The goal is a density of 12.847 g/cm³ for Hf3C2N (C2/m), give or take 0.020 g/cm³. The question is what biaxial strain in the (010) plane gets there. We use PET-OMAD-S calculations in UPET to find out. Runs were possible at a fixed set of settings only. These were 0, +0.75, +1.5 and +2.25 %.

We start at +0.75 %. The result is 13.132 g/cm³. The search tries +2.25 % next and gets 12.848 g/cm³. The reason for this choice is simple. The value was too high, and stretching a crystal usually lowers its density. That meets the target of 12.847 g/cm³, so the search is over.